### Choice of pressure for a target minimum direct gap of PbTe (rock salt)

For PbTe (rock salt), the pressure giving a minimum direct gap of 0.557 eV (within 0.005 eV) is determined by PBEsol calculations in Quantum ESPRESSO 7.5. Results can be obtained for 0, 0.5, 1 and 2 GPa, but not for intermediate or other settings.

We start at 2 GPa and obtain 0.511 eV. With the value of the first run too low at the extreme setting, the search can proceed in one direction only. It continues with 0.5 GPa, giving 0.586 eV. A straight line through the two latest results meets the target near 1.08 GPa, so 1 GPa is run next. It gives 0.560 eV. This lies within the tolerance, and the search is complete.